Among 13 crystals of space group I-4, one with a band gap of 0.922 eV within 0.200 eV is sought. Each candidate is calculated separately using HSE06@PBE in GPAW. The crystal structures had been relaxed with PBEsol before these calculations.

For all candidates the mean atomic mass is known in advance. The values are:

| candidate | mean atomic mass (u) |
|---|---|
| AlPS4 | 31 |
| BBiO4 | 47 |
| AlGaAg2Te4 | 103 |
| BaSrMo2O8 | 45 |
| MgZrHfPbO6 | 60 |
| AlAsO4 | 28 |
| NaLiAsPN4 | 24 |
| Zr5HfN8 | 53 |
| Ga5Sb4P | 87 |
| BaSrHfSnO6 | 62 |
| Ga2CdGeN4 | 48 |
| Cd4HgSe5 | 105 |
| AlNO4 | 17 |

The choice was guided by earlier results for crystals of space group I-4, in which a higher mean atomic mass mostly comes with a smaller band gap.

1. The first candidate is AlGaAg2Te4, with a band gap of 1.518 eV.
2. The result is too high, so a crystal with a higher mean atomic mass is chosen next: Cd4HgSe5, with 105 u. It gives 1.055 eV.

Cd4HgSe5 gives 1.055 eV and meets the target after two runs.